Which pressure puts the density of AuSn (NiAs type) at 11.887 g/cm³, within 0.030 g/cm³? Calculations with PBEsol in the unnamed plane-wave code settle it. Runs are only available at 0, 2, 4 and 6 GPa.

Starting at 0 GPa: 11.635 g/cm³.

Since pressure raises the density and the value so far is too low, 2 GPa is the next setting to try. It gives 11.882 g/cm³.

That meets the target: 2 GPa gives 11.882 g/cm³, against 11.887 g/cm³, after two runs.